Which of these 11 crystals of space group P6/mmm has an elastic constant C12 of 131.76 GPa, to within 5.00 GPa? To find out, we calculate the elastic constant C12 for one candidate at a time, using SevenNet-0 in SevenNet. The table below lists the mean nearest-neighbour distance of each candidate, known from earlier calculations.

```json
[
  {"candidate": "YPt6B2", "mean nearest-neighbour distance (Å)": 2.2665},
  {"candidate": "SrGdCu10", "mean nearest-neighbour distance (Å)": 2.5875},
  {"candidate": "ScTi6Sn6", "mean nearest-neighbour distance (Å)": 2.8995},
  {"candidate": "CaLi5", "mean nearest-neighbour distance (Å)": 2.9809},
  {"candidate": "TaB2", "mean nearest-neighbour distance (Å)": 2.0107},
  {"candidate": "Zn4CuRu", "mean nearest-neighbour distance (Å)": 2.5159},
  {"candidate": "CaPt6B2", "mean nearest-neighbour distance (Å)": 2.2597},
  {"candidate": "NaPt3C", "mean nearest-neighbour distance (Å)": 2.3102},
  {"candidate": "YbPd5", "mean nearest-neighbour distance (Å)": 2.7433},
  {"candidate": "ThCo2H2", "mean nearest-neighbour distance (Å)": 2.0319},
  {"candidate": "LiGa2", "mean nearest-neighbour distance (Å)": 2.6927}
]
```

Among crystals of space group P6/mmm, a larger mean nearest-neighbour distance mostly goes together with a lower elastic constant C12, as earlier results show. This gives us a useful hint for choosing the next candidate.

To begin, we calculate CaLi5 and obtain an elastic constant C12 of 12.38 GPa. Too low. So the next pick has a smaller mean nearest-neighbour distance. NaPt3C, with 2.3102 Å, gives 130.09 GPa. We can stop here: this crystal meets the target of 131.76 GPa.